One at a time, candidates from 11 crystals that contain nickel are calculated with MACE-MPA-0 in MACE 0.3.16 until one shows a longitudinal speed of sound of 5.764 km/s, within 0.060 km/s.

The table below lists the mean nearest-neighbour distance of each candidate, taken from calculations made earlier.

| candidate | structure | mean nearest-neighbour distance (Å) |
|---|---|---|
| NiIr | Fd-3m | 2.640 |
| CoNi5PdIrSi8 | Pm | 2.300 |
| MnFe2Co2Ni7 | P2/m | 2.494 |
| ZrNiO3 | R-3 | 2.064 |
| ZrNi2Sn | P6_3/mmc | 2.613 |
| NiMo3 | P2/m | 2.632 |
| CoNi2Cu4 | Imm2 | 2.485 |
| Co4NiCu | Cm | 2.453 |
| Ni3Pd | Cmmm | 2.575 |
| CoNiPdSi6 | P3m1 | 2.334 |
| NiPdGe | P-62m | 2.516 |

For crystals that contain nickel, previous results indicate that the longitudinal speed of sound is mostly lower where the mean nearest-neighbour distance is larger. The search uses this to select candidates. The search starts with NiPdGe, which gives 4.407 km/s. This is too low, so a crystal with a smaller mean nearest-neighbour distance comes next: ZrNiO3, with a mean nearest-neighbour distance of 2.064 Å. It gives 6.609 km/s. A straight line through the last two results puts the target at a mean nearest-neighbour distance of about 2.237 Å. Among the crystals left, CoNi5PdIrSi8 comes nearest, with 2.300 Å, and it gives 6.022 km/s. A linear estimate from the last two results places the target near a mean nearest-neighbour distance of 2.404 Å. The closest remaining candidate is Co4NiCu, at 2.453 Å, which yields 5.747 km/s. The result agrees with 5.764 km/s within the tolerance, which identifies this crystal as the one sought.